In this part we want to find the strain along [001] under uniaxial stress at which the mean nearest-neighbour distance of CdSe (zinc blende) reaches 2.6866 Å, within 0.0004 Å. To answer this we ran calculations with PET-OMat-S in UPET. Only the settings -3, -1.5, 0, +1.5 and +3 % were possible for the runs.

We started at −3 % and got 2.6835 Å.

Our current value is too low. From physics we expect that stretching a crystal usually moves its atoms apart. Following that, we chose 0 %, and it gave 2.6879 Å.

The linear estimate from the last two runs is about −0.9 %. We used −1.5 %, the nearest available setting, which gives 2.6857 Å.

The target of 2.6866 Å lies between the results for −1.5 % and 0 %, which are neighbouring settings, but neither result is within the tolerance. The closest one is −1.5 % with 2.6857 Å. A straight line between the two results would reach the target at about −0.9 %.